At which biaxial strain in the (001) plane does the in-plane stress of Co2NiRuSi8 (P2/m) reach −1.3 GPa, within 0.3 GPa? Calculations with PBEsol in VASP 6.6.1 answer this. Runs are possible only at -1, -0.5, +0.5 and +1 %.

The first run is at +1 % and gives 2.9 GPa. So far the value is too high. It is known that more stretching needs more tensile stress. This points to +0.5 % as the next setting. The result is 1.4 GPa. A linear estimate from the last two runs puts the target at about −0.40 %. The closest setting on offer is −0.5 %. It gives −1.3 GPa. This meets the target of −1.3 GPa. The search took three runs.

The runs, in the order in which they were made, are as follows.

```
strain (%)  in-plane stress (GPa)
1                             2.9
0.5                           1.4
−0.5                         −1.3
```